The biaxial strain in the (001) plane required for a target band gap in GaP (zinc blende)

The aim was to find the biaxial strain in the (001) plane for which the band gap of GaP (zinc blende) equals 1.58 eV within 0.02 eV. All runs used RPBE in Quantum ESPRESSO. Calculations are available only at the following settings: -1, 0, +1 and +2 %.

We began at +2 %, which yields 1.22 eV. The first run used the extreme setting and returned a value that was too low. This left settings on a single side of it, of which 0 % was tried next. The result was 1.54 eV. Since the last step was in the correct direction but insufficient, we continued to −1 %, which gives 1.59 eV. The tolerance is thus satisfied, and the search terminates after three runs.